Which of the germanium-doped crystals has the wanted change in volume per atom

Calculations with rigid-ion Morse in LAMMPS, one candidate at a time, should find which of 15 germanium-doped crystals has a change in volume per atom of −1.389 % within 0.200 %. Earlier calculations provide the following values of the distance to the site's neighbours for the candidates.

| candidate | crystal structure | defect | mean distance to neighbours (Å) |
|---|---|---|---|
| MnSnO3 | R3c | Ge-doped, cell of 40 atoms | 1.93 |
| ZrO2 | rutile | Ge-doped, cell of 24 atoms | 1.96 |
| ZnSi2SnO7 | C2 | Ge-doped, cell of 33 atoms | 1.72 |
| TiO2 | P4_2/mnm | Ge-doped, cell of 24 atoms | 1.92 |
| CaLi2SiO4 | I-42m | Ge-doped, cell of 32 atoms | 1.70 |
| ZrSiO4 | I4_1/amd | Ge-doped, cell of 36 atoms | 1.69 |
| SrSnO3 | Imma | Ge-doped, cell of 30 atoms | 1.93 |
| SiO2 | P1 | Ge-doped, cell of 24 atoms | 1.71 |
| Zn2SiSnO6 | P2_1/c | Ge-doped, cell of 40 atoms | 1.89 |
| MgZnSnO4 | Imma | Ge-doped, cell of 28 atoms | 1.73 |
| Si3SnO8 | Cmmm | Ge-doped, cell of 24 atoms | 1.90 |
| Mg3ZnSn2O8 | R-3m | Ge-doped, cell of 28 atoms | 1.73 |
| Ca2SnO4 | Pbam | Ge-doped, cell of 56 atoms | 1.94 |
| Ba3SiO5 | I4/mcm | Ge-doped, cell of 72 atoms | 1.69 |
| Zn2SiO4 | I-42d | Ge-doped, cell of 28 atoms | 1.71 |

The choice follows a trend from earlier results for germanium-doped crystals: those with a larger distance to the site's neighbours mostly have a smaller change in volume per atom. The first candidate, Ge-doped SrSnO3, gives −2.626 %. Since the value is too low, we choose Ge-doped Zn2SiSnO6, with a smaller distance to the site's neighbours of 1.89 Å. The calculation gives 1.011 %. The last two points, on a straight line, place the target near a distance to the site's neighbours of 1.92 Å. We choose Ge-doped TiO2, whose distance to the site's neighbours of 1.92 Å comes closest, and obtain −1.321 %. So the search ends here, with the crystal it looks for.